Crystals of space group R3m screened for a target band gap

One candidate at a time, PBE calculations in Elk 10.4.9 are used to find which of 10 crystals of space group R3m reaches a band gap of 2.28 eV, to within 0.09 eV. The calculations used structures previously relaxed with r2SCAN. Candidates and their mean atomic masses, known in advance:

| candidate | mean atomic mass (u) |
|---|---|
| SiGeSn2 | 84.5 |
| TiNbC | 50.9 |
| Si3Ge3PbC | 65.2 |
| AlBiO3 | 56.8 |
| HfSiC2 | 57.6 |
| SiSn2Pb | 118.2 |
| CdZnS2 | 60.5 |
| BaTiO3 | 46.6 |
| TiSiC2 | 25.0 |
| HfNbC | 94.5 |

In earlier results for crystals of space group R3m, the band gap is mostly smaller where the mean atomic mass is higher. This was taken as a guide for the search among crystals of space group R3m.

HfNbC is calculated first: 0.00 eV. This is too low, so a crystal with a lower mean atomic mass is taken next: BaTiO3, with 46.6 u. It gives 2.34 eV. This crystal is the one sought, and the search ends here.